## Finding the strain along [0001] under uniaxial stress at which SiGe (P3m1) reaches a wanted mean nearest-neighbour distance

We look for the strain along [0001] under uniaxial stress at which SiGe (P3m1) has a mean nearest-neighbour distance of 2.3881 Å (to within 0.0009 Å), using SCAN in GPAW. Runs can be performed at -0.75, 0, +0.75 and +1.5 %, but not at any intermediate setting.

The first calculation, at +0.75 %, yields 2.3940 Å.

So far the value is too high. We know that stretching a crystal usually moves its atoms apart, so the search continues with -0.75 % and obtains 2.3818 Å.

Fitting a straight line to the last two runs gives about +0.02 %. Running at 0 %, the nearest setting, yields 2.3877 Å.

This matches the target of 2.3881 Å within the tolerance, so the search ends.

For reference, all of these runs are collected below in the order they were carried out.

```
strain (%)	mean nearest-neighbour distance (Å)
0.75	2.3940
-0.75	2.3818
0	2.3877
```